The mean nearest-neighbour distance of 12 crystals of space group Imm2 is calculated one candidate at a time, with PET-OMat-S in UPET, until one comes within 0.0300 Å of 2.2430 Å. For each candidate, the mean atomic mass is known in advance. The values are:

```
candidate   mean atomic mass (u)
Hf3TiN4                    79.92
SiGeO4                     27.45
CrFeTe2                    90.76
Ge3TeSeS                   76.09
TaMoN2                     76.23
Ga3AsN2                    52.02
ZrHfTiN3                   59.93
Ge2Pb5C3                  121.73
Au2GeTe3                  141.56
TiWSi2O8                   34.66
Al2InSb2As                 81.20
MgZnCd2Se4                 78.80
```

For crystals of space group Imm2, a higher mean atomic mass has in earlier results usually been accompanied by a larger mean nearest-neighbour distance. The next candidate was selected accordingly.

The first calculation, for TaMoN2, yields a mean nearest-neighbour distance of 2.2062 Å. The value falls short of the target. The next candidate therefore has a higher mean atomic mass: Hf3TiN4, at 79.92 u, which gives 2.2235 Å. As the result lies within the tolerance, the search ended with this crystal.